### Tuning the density of BaTiO3 (P4mm) by biaxial strain in the (001) plane

For BaTiO3 (P4mm), the question was at which biaxial strain in the (001) plane its density would equal 5.733 g/cm³, to within 0.003 g/cm³. Runs with PBE in VASP 6.6.1 were made to answer it. The calculations were restricted to the settings -3.6, -2.4, -1.2 and 0 %, and no other values were accessible.

A first run was made at -1.2 % and gave 5.728 g/cm³. The value was too low. Since one run alone did not show which way to go, a second run followed at 0 %, giving 5.735 g/cm³. The search was therefore finished, having reached 5.733 g/cm³ within the tolerance. Between the runs, an interpolation gave about -0.34 % as the setting for exactly 5.733 g/cm³.